# Finding the biaxial strain in the (100) plane that gives Zr2TeN (Pmm2) a prescribed volume per atom

At what biaxial strain in the (100) plane does the volume per atom of Zr2TeN (Pmm2) come to 18.671 Å³? A result within 0.090 Å³ is accepted, and each run is made with PBE in VASP. Only a limited set of settings is available for the calculations, namely -3, -1.5, 0, +1.5 and +3 %.

First, the calculation is carried out at 0 %. The result is 18.478 Å³. It is known that stretching a crystal usually gives it more volume. With the current value too low, the setting is therefore moved to +1.5 %, and 18.945 Å³ is obtained. Between 0 % and +1.5 %, which are neighbours among the available settings, the result passes through 18.671 Å³. Neither value is within the tolerance, however. The setting 0 % comes closest, giving 18.478 Å³. If a straight line is drawn between the two results, the target is met at about +0.6 %.